The aim is to determine the biaxial strain in the (001) plane at which the volume per atom of AlGaIn2N4 (Pc) reaches 12.85 Å³ to within 0.03 Å³. The question is addressed through calculations with PBEsol in VASP 6.6.1. Runs were possible at -1.6, -0.8, 0, +0.8 and +1.6 % only, and the discussion below is confined to these settings.

Beginning at +1.6 %, the first run returns 13.29 Å³.

At +0.8 %, the calculation gives 13.14 Å³. This setting was selected because the preceding value was too high and because stretching a crystal usually gives it more volume.

From the last two runs, a linear estimate gives about -0.75 %. Of the available settings, -0.8 % lies closest, and it yields 12.84 Å³.

With this result, the target of 12.85 Å³ is met within the tolerance, and the search concludes after three runs.